### Matching a target maximum atomic spin moment within crystals that contain silicon

To find a maximum atomic spin moment of 1.8 μB within 0.1 μB among 8 crystals that contain silicon, candidates are calculated one at a time with RPBE in VASP. Values of volume per atom for all candidates, taken from earlier calculations, are as follows.

| candidate | structure | volume per atom (Å³) |
|---|---|---|
| CoSi | CsCl type | 11.001 |
| CoW2Si | F-43m | 14.165 |
| FeSi | P6_3/mmc | 16.046 |
| Ti2CoSi | F-43m | 13.964 |
| CoSi | Pnma | 11.849 |
| CoRe2Si | F-43m | 13.575 |
| Co2SiGe | Pmn2_1 | 12.675 |
| FeSi | rock salt | 13.454 |

Since earlier results for crystals that contain silicon show that a larger volume per atom mostly goes with a larger maximum atomic spin moment, the choice follows this trend.

The first candidate, Co2SiGe, gives 0.4 μB.

A larger volume per atom should raise the result, so FeSi (P6_3/mmc) (16.046 Å³) is calculated next, giving 1.8 μB.

This result is within tolerance of the target, so this is the crystal sought.